Calculations with r2SCAN in VASP 6.6.1 are used to find the strain along the line at right angles to a shortest lattice vector under uniaxial stress at which W2SeS3 (single layer) has a band gap of 1.986 eV, within 0.004 eV. A prior relaxation with PBEsol provided the crystal structures for these calculations. The set of permitted settings is limited to -1, -0.5, 0, +0.5 and +1 %.

At +1 %, the first run yields 1.938 eV. Only settings on one side of the first run remain, since that run sat at the end of the range and fell below the target. Running +0.5 % gives 1.964 eV.

The last two runs define a straight line that meets the target at about +0.08 %. The nearest possible setting, 0 %, yields 1.988 eV. The result matches the target 1.986 eV within the tolerance, so no further runs are needed.